Screening crystals that contain tin for a target elastic constant C33

Target: an elastic constant C33 of 130.54 GPa within 9.00 GPa, among 11 crystals that contain tin. Each candidate is calculated in turn with PET-MAD-S 1.6 in UPET.

Each candidate's formation energy is already known from earlier calculations:

```json
[
  {"candidate": "CsSnI2Br (P4/mmm)", "formation energy (eV/atom)": -1.2940},
  {"candidate": "CdSnN2 (R3m)", "formation energy (eV/atom)": 0.2489},
  {"candidate": "Cd3Pt2Sn (R3m)", "formation energy (eV/atom)": -0.3713},
  {"candidate": "CuAu2Sn3 (P6_3/mmc)", "formation energy (eV/atom)": -0.0872},
  {"candidate": "Si3SnSe8 (P-4)", "formation energy (eV/atom)": -0.4837},
  {"candidate": "SnPb2TeS2 (P3m1)", "formation energy (eV/atom)": -0.5373},
  {"candidate": "Ru4SiSn3 (R3)", "formation energy (eV/atom)": -0.1145},
  {"candidate": "SnC (P6_3mc)", "formation energy (eV/atom)": 0.7300},
  {"candidate": "MgSnTeSe (P4/mmm)", "formation energy (eV/atom)": -0.6976},
  {"candidate": "SiSn3Pb (R3m)", "formation energy (eV/atom)": 0.1799},
  {"candidate": "NaSnHBr2 (P4/mmm)", "formation energy (eV/atom)": -0.7215}
]
```

The search is guided by earlier results for crystals that contain tin: where the formation energy is higher, the elastic constant C33 is mostly higher as well.

Candidate 1 is SnPb2TeS2, with an elastic constant C33 of 68.97 GPa. Since the result falls short, the next pick has a higher formation energy: Ru4SiSn3 at -0.1145 eV/atom, yielding 262.75 GPa. Linear estimate for formation energy: about -0.4030 eV/atom. Next Cd3Pt2Sn, the nearest remaining at -0.3713 eV/atom: 114.74 GPa. No match found. The wanted crystal should have a formation energy from -0.3713 eV/atom to -0.1145 eV/atom, and none of the remaining candidates lies there. The nearest result was that of Cd3Pt2Sn, 114.74 GPa.